## Finding a crystal of the required mean nearest-neighbour distance among crystals that contain strontium

Which of these 10 crystals that contain strontium comes to a mean nearest-neighbour distance of 2.66 Å within 0.03 Å? Candidates are taken one at a time, with SevenNet-0 calculations in SevenNet. The mean atomic mass is available for all the candidates, as follows.

| candidate | mean atomic mass (u) |
|---|---|
| Sr3Ru2SnO9 (P4/mmm) | 48.5 |
| SrCaZrSnO6 (F-43m) | 43.4 |
| SrFeCO2 (P4/mmm) | 37.5 |
| SrAl2PbO6 (R32) | 44.5 |
| BaSrI2F2 (P2_1/m) | 86.1 |
| SrO (rock salt) | 51.8 |
| Ba2SrTi3O9 (Cmmm) | 43.3 |
| SrCaPd4As4 (C2/m) | 85.3 |
| BaSrPb2O6 (P4/mmm) | 73.5 |
| Sr6SnPbO2 (Fm-3m) | 88.4 |

As a guide: in earlier results for crystals that contain strontium, a higher mean atomic mass usually came with a larger mean nearest-neighbour distance. The first candidate is BaSrPb2O6, and its mean nearest-neighbour distance comes out as 2.33 Å. The value falls short, so we pick Sr6SnPbO2, with a higher mean atomic mass of 88.4 u. Result: 2.82 Å. The last two results, joined by a straight line, point to a mean atomic mass of about 83.5 u. Running SrCaPd4As4 (85.3 u), the nearest remaining, gives 2.67 Å. That matches the target of 2.66 Å. Search closed after three runs.